One candidate at a time, PET-OMAD-S calculations in UPET give the shear modulus of 8 crystals of space group P2_13, with the aim of reaching 77.05 GPa within 1.00 GPa.

Earlier calculations give the following volume per atom for each of the candidates.

<table>
<tr><th>candidate</th><th>volume per atom (Å³)</th></tr>
<tr><td>Al2AsP</td><td>19.8</td></tr>
<tr><td>AlCo</td><td>11.7</td></tr>
<tr><td>TiSO</td><td>12.9</td></tr>
<tr><td>ZrSO</td><td>15.2</td></tr>
<tr><td>NiSbS</td><td>16.8</td></tr>
<tr><td>PdAsS</td><td>17.4</td></tr>
<tr><td>HfSO</td><td>14.9</td></tr>
<tr><td>TcSi</td><td>13.2</td></tr>
</table>

Since earlier results for crystals of space group P2_13 show that those with a larger volume per atom mostly have a lower shear modulus, the volume per atom of each candidate offered a guide to where its shear modulus would lie.

Al2AsP is calculated first. Its shear modulus is 40.77 GPa. With the value too low, a candidate with a smaller volume per atom follows. HfSO, whose volume per atom is 14.9 Å³, gives 57.40 GPa. This is too low, so a crystal with a smaller volume per atom is next: AlCo, whose volume per atom is 11.7 Å³. It gives 77.20 GPa. This matches the target of 77.05 GPa, so the search stops with this crystal.